Density of TiMnO3 (R-3) as a function of biaxial strain in the (0001) plane

Calculations with PBEsol in GPAW are used to determine the biaxial strain in the (0001) plane at which TiMnO3 (R-3) has a density of 4.98 g/cm³, within 0.01 g/cm³. Because the runs were restricted to -4.5, -3, -1.5 and 0 %, intermediate settings are not considered here.

The first run, at 0 %, gives 4.74 g/cm³. Given that stretching a crystal usually lowers its density, and that the present value is too low, the setting -3 % follows. Its result is 4.90 g/cm³. Drawing a straight line through the two most recent results puts the target near -4.5 %. The closest setting that can be used, -4.5 %, yields 4.98 g/cm³. In total three runs were needed, as this result falls within the tolerance.